**Selecting from crystals of four elements by density**

Which of 10 crystals of four elements has a density of 6.446 g/cm³, within 0.200 g/cm³? The density is calculated with PBE in the unnamed plane-wave code, one candidate at a time. Known mean atomic masses of the candidates:

```
candidate	structure	mean atomic mass (u)
GaIn2SbAs2	I4mm	95
CaHfAl2O6	P4/mmm	37
Al2GaPd2Pt	Cmmm	89
Co2Au4Pd3Sb3	P3m1	133
ZrNbCrN3	P3m1	46
LiSn2BiO6	P4/mmm	55
Al3B3PN5	Amm2	18
Sr2MgReO6	Fm-3m	48
InAg9AuBi	P3m1	124
LaScAl2O6	R32	33
```

The choice is guided by earlier results for crystals of four elements: where the mean atomic mass is higher, the density is mostly higher as well. The search starts with Al3B3PN5, which gives 2.671 g/cm³. To bring the value up, Al2GaPd2Pt follows, whose mean atomic mass of 89 u is higher. Result: 9.951 g/cm³. Joining the last two results by a straight line points to a mean atomic mass of about 55 u. Among the rest, LiSn2BiO6, at 55 u, is closest. Its result is 6.785 g/cm³. A straight line through the last two results puts the target at a mean atomic mass of about 51 u. Of those left, Sr2MgReO6 comes nearest (48 u) and gives 6.351 g/cm³. This is the crystal that was sought, and the search ends.